Effective hole mass of crystals that contain tin: search for a target value

This section searches 14 crystals that contain tin for an effective hole mass of 0.67 mₑ, within 0.05 mₑ. Calculations are done individually with SIESTA 5.4.2, using LDA. All calculations used geometries relaxed beforehand with r2SCAN.

Values of minimum direct gap for each candidate, from earlier calculations, are listed below.

\begin{tabular}{lr}
\hline
candidate & minimum direct gap (eV) \\
\hline
Ge4SnTe2Se3 (I4mm) & 0.486 \\
Si5SnC6 (R3) & 2.563 \\
ZnAg2SnS4 (Pmn2\_1) & 0.364 \\
SnC (P6\_3mc) & 1.139 \\
Zn5SnTe6 (P3m1) & 0.932 \\
ZnSn2Pb3S6 (P4mm) & 0.308 \\
Zr2SnPbO6 (Pmm2) & 1.679 \\
ZrSnO3 (P4mm) & 2.081 \\
SnO2 (rutile) & 0.753 \\
Mg2GeSnO4 (Cm) & 2.210 \\
TiSnPb2O6 (Fm-3m) & 2.537 \\
IrSnSe (P2\_1/c) & 0.820 \\
Sn2Bi2O7 (Fd-3m) & 2.897 \\
SiGe2SnO8 (Cmmm) & 1.626 \\
\hline
\end{tabular}

For crystals that contain tin, earlier results indicate that a larger minimum direct gap mostly goes with a larger effective hole mass. The next candidate is chosen on this basis.

First run: Ge4SnTe2Se3, with an effective hole mass of 0.15 mₑ.

Since the value is below the target, Zn5SnTe6 is chosen next for its larger minimum direct gap of 0.932 eV. It yields 0.32 mₑ.

Fitting a straight line to the last two points, the target corresponds to a minimum direct gap near 1.850 eV. Zr2SnPbO6, at 1.679 eV, is the nearest candidate left and yields 0.57 mₑ.

A straight line through the last two results puts the target at a minimum direct gap of about 1.978 eV. Of the remaining candidates, ZrSnO3 comes nearest (2.081 eV), and it gives 0.52 mₑ.

The result for ZrSnO3 moved away from the target, contrary to the rule of thumb, so the minimum direct gap is not the only factor. The search continues. Since the value is below the target, Mg2GeSnO4 is chosen next for its larger minimum direct gap of 2.210 eV. It yields 0.67 mₑ.

With this result the target of 0.67 mₑ is met. This is the crystal sought.